### Target lattice parameter c for Sc3AlInN5 (Imm2): search over share of Sc replaced by Y

The aim is to find the share of Sc replaced by Y at which the lattice parameter c of Sc3AlInN5 (Imm2) reaches 16.2541 Å, within 0.0400 Å. This is determined by calculations with SevenNet-l3i5 in SevenNet. Runs can be performed at 0, 33.3, 66.7 and 100 %, and at no other setting.

A first calculation at 66.7 % gives 16.5215 Å. This is above the target, and a single run does not show which way to go, so a second run is made at 100 %. It gives 16.7051 Å.

From a straight line through the two latest runs, the target lies at about 18 %. The nearest setting available is 33.3 %. It gives 16.2287 Å. This meets the target within the tolerance. In total, three runs were needed.